# How the strain along [001] under uniaxial stress changes the mean nearest-neighbour distance of ZrTi3O8 (C222)

Which strain along [001] under uniaxial stress gives ZrTi3O8 (C222) a mean nearest-neighbour distance of 1.9525 Å? We accept any result within 0.0006 Å. To find out, we run PBE calculations in VASP. Keep in mind that only a few settings are available. They are -1, 0, +1 and +2 %.

At 0 %, the first calculation yields 1.9560 Å.

The current value is too high. Here the physics helps, since stretching a crystal usually moves its atoms apart. The next setting is therefore -1 %. It gives 1.9522 Å.

This value lies within the tolerance. The search ends after two runs.